We determine the pressure at which the lattice parameter c of TiNbIr2O8 (Cmmm) reaches 6.2318 Å to within 0.0030 Å, using PBE calculations performed with VASP. The set of settings at which runs were possible comprises 0, 4, 8 and 12 GPa and no others.

The search starts at 8 GPa and returns 6.2150 Å. The value obtained so far is too low. Since pressure usually shortens the lattice parameters, the next run used 0 GPa, which gave 6.2535 Å. The straight line through the preceding two runs meets the target at roughly 4.5 GPa. At the nearest available setting, 4 GPa, the result is 6.2334 Å. This value lies within the tolerance, and the search therefore ends after three runs.